Objective: a volume per atom of 8.722 Å³ ± 0.040 Å³ for TiSiO4 (Cmmm), reached by adjusting the biaxial strain in the (001) plane. Method: LDA, run in VASP. The available settings are limited to -3, -1.5, 0, +1.5 and +3 %, and no runs are possible in between.

The first run, at 0 %, gives 8.924 Å³.

The result so far is too high, and stretching a crystal usually gives it more volume. On that basis the search continues with -3 %, which returns 8.566 Å³.

A straight line through the two latest points meets the target near -1.7 %, so -1.5 % is chosen. Result: 8.740 Å³.

That meets the target of 8.722 Å³ within the set tolerance, so no further runs are needed.